Sought: a crystal among 11 films that contain aluminium with an ionisation energy of 5.407 eV, to within 0.060 eV. Calculations use HSE06 in the unnamed plane-wave code, one candidate after another. The structures used here had earlier been relaxed with PBEsol. Earlier calculations give the band gap of each candidate, as listed below.

```
candidate          crystal structure                     film  band gap (eV)
AlIn4Sb2P3(010)                   Cm                    8.5 Å          1.682
ScAl2InN4(11-20)                P3m1                    5.0 Å          2.235
Sc4AlN5(100)                    I4/m                   13.9 Å          1.520
Al2GaSb3(11-20)                 P3m1                    4.3 Å          1.880
AlP(110)                 zinc blende                    9.7 Å          1.651
GaAlN2(110)                        –   8 Å, Al at the surface          2.151
Al4SbAs3(10-10)                    –  14 Å, Sb at the surface          1.200
AlGa2SbAs2(11-20)               P3m1                    8.2 Å          1.393
Al2SbP(11-20)                    R3m                   14.4 Å          0.859
AlIn2Sb2As(100)                 Imm2                    8.8 Å          1.390
NbAlO4(100)                     P2_1                   14.6 Å          4.023
```

Within films that contain aluminium, band gap and ionisation energy mostly rise together in earlier results, with a larger band gap giving a higher ionisation energy. This guides which candidate comes next.

1. The first candidate is NbAlO4(100), and its ionisation energy comes out as 8.611 eV.
2. That is too high, so a crystal with a smaller band gap comes next: AlIn4Sb2P3(010), with 1.682 eV. It gives 5.411 eV.

This crystal is the one that was looked for, so the search ends here.